Which of 10 crystals of space group I-42m has a minimum direct gap of 2.3 eV, within 0.1 eV? Candidates were calculated one at a time using PBEsol in VASP.

The table below records the formation energy of each candidate, as obtained in earlier calculations.

```json
[
  {"candidate": "Y2ZrPbO6", "formation energy (eV/atom)": -2.797},
  {"candidate": "Zn2AlAgTe4", "formation energy (eV/atom)": -0.344},
  {"candidate": "Rb3TaO8", "formation energy (eV/atom)": -1.515},
  {"candidate": "Zn2InAgTe4", "formation energy (eV/atom)": -0.303},
  {"candidate": "KScTi2O6", "formation energy (eV/atom)": -2.990},
  {"candidate": "Zn2GaAgTe4", "formation energy (eV/atom)": -0.310},
  {"candidate": "LiMg2AlSe4", "formation energy (eV/atom)": -1.135},
  {"candidate": "In4SbP3", "formation energy (eV/atom)": -0.145},
  {"candidate": "SrSn2PbO6", "formation energy (eV/atom)": -1.919},
  {"candidate": "LaYSc2O6", "formation energy (eV/atom)": -3.537}
]
```

The candidates were ordered using a trend found in earlier results for crystals of space group I-42m: those with a higher formation energy mostly had a smaller minimum direct gap.

A first calculation for Zn2AlAgTe4 returned 1.1 eV. To bring the value up, a lower formation energy was needed. SrSn2PbO6, at -1.919 eV/atom, was calculated and returned 2.0 eV. A linear estimate from the last two results placed the target near a formation energy of -2.444 eV/atom. The closest remaining candidate, Y2ZrPbO6 at -2.797 eV/atom, returned 2.3 eV. This crystal satisfied the criterion, and the search was closed.